Using VASP 6.6.1 with PBEsol, we search for the biaxial strain in the (0001) plane at which BeCdSeS (P3m1) has a density of 4.86 g/cm³, to within 0.01 g/cm³. Runs can be done at -2.25, -1.5, -0.75 and 0 %, but not at any setting in between or beyond.

Our starting point is 0 %, which gives 4.70 g/cm³. So far the value is too low. Since stretching a crystal usually lowers its density, the next setting to try is −0.75 %, which gives 4.75 g/cm³.

From a straight line through the two latest results, the target should be reached at about −2.40 %. Running at −2.25 %, the nearest option, gives 4.86 g/cm³. That is close enough to the target of 4.86 g/cm³, so the search ends after three runs.